At which pressure does the mean nearest-neighbour distance of W2SeS3 (P3m1) come to 2.4345 Å, within 0.0007 Å? This is answered with calculations in tblite 0.8.0, using GFN1-xTB. Runs can be carried out at 0, 1.5, 3 and 4.5 GPa and at no other settings.

At 3 GPa, the first run gives 2.4254 Å.

At this point the value is too low. The relevant fact is that pressure usually brings the atoms closer together. This points to 0 GPa as the next setting. The run gives 2.4348 Å. This is within the tolerance of the target. The search stops here.